We want the pressure at which Y2InN3 (P-3m1) has a volume per atom of 12.795 Å³, give or take 0.050 Å³. The runs below use PBEsol in SIESTA. The settings available are 0, 5, 10 and 15 GPa. No other values can be run.

At 0 GPa the result is 13.808 Å³. The value so far is too high. Since pressure lowers the volume per atom, the next setting to try is 5 GPa, and that gives 13.430 Å³. The linear estimate through the last two runs is about 13.4 GPa. Running the nearest setting, 15 GPa, gives 12.806 Å³. That is within the tolerance, so the search stops here.

For reference, here are all the runs described above, in the order they were made:

```
pressure (GPa),volume per atom (Å³)
0,13.808
5,13.430
15,12.806
```